The question here concerns GeBiSbTe4 (single layer): for what strain along the line at right angles to a shortest lattice vector under uniaxial stress is its electron affinity equal to 4.341 eV, within 0.020 eV? I address it with PBE, as implemented in GPAW 26.7.0. The available data are limited to the settings 0, +1, +2 and +4 %.

A first calculation at 0 % yields 4.181 eV. I began at one end of the range of settings, and the result there was too low. All remaining candidates lie on the opposite side, so the second run uses +1 %. It gives 4.248 eV. The straight line through the previous two results meets the target near +2.4 %. I chose +2 % as the closest setting and obtained 4.327 eV. This meets the target of 4.341 eV within the tolerance, which concludes the search.